Target: effective electron mass = 0.374 mₑ ± 0.020 mₑ. Candidates: 8 crystals of four elements. Method: LDA in GPAW, one candidate per run. The atomic positions and cell shapes come from an earlier relaxation with PBEsol.

Values of minimum direct gap for the candidates, from earlier calculations:

```
candidate   structure  minimum direct gap (eV)
BaHfAl2O6      P4/mmm                     2.43
Mg2ZnCdSe4         Pm                     1.21
GaBSbP           P3m1                     0.93
Al2InAs2P       I-4m2                     1.10
CsLiTa2O6       Fm-3m                     2.00
Sr2BiSbO6        C2/m                     2.65
Rb2KVO8         I-42m                     1.22
ZrSiGe4N8         R3m                     1.86
```

Rule from earlier results, limited to crystals of four elements: a larger minimum direct gap mostly goes with a larger effective electron mass. This rule guides the choice.

1. Run 1: Sr2BiSbO6, 0.445 mₑ.
2. Too high. Next: CsLiTa2O6, with a smaller minimum direct gap (2.00 eV). Result: 0.390 mₑ.

CsLiTa2O6 meets the target with 0.390 mₑ.